# Search over biaxial strain in the (0001) plane for a set minimum direct gap of Mo2Te3Se (P3m1)

Mo2Te3Se (P3m1): which biaxial strain in the (0001) plane gives a minimum direct gap of 0.750 eV, to within 0.008 eV? Calculations with rev-vdW-DF2 in Quantum ESPRESSO 7.5 should answer this. Possible settings for the runs: -1, -0.5, 0, +0.5 and +1 % only.

At 0 % the result is 0.812 eV. Since the value is too high and one run cannot show the trend, a run at +0.5 % follows. It gives 0.772 eV. Drawing a straight line through the last two points puts the target near +0.78 %. The closest setting on offer is +1 %. Result: 0.732 eV. No setting meets the tolerance. +0.5 % and +1 % are neighbours and the target of 0.750 eV lies between their results, but neither is close enough. Closest is +1 %, at 0.732 eV. A straight line between the two reaches the target at about +0.78 %.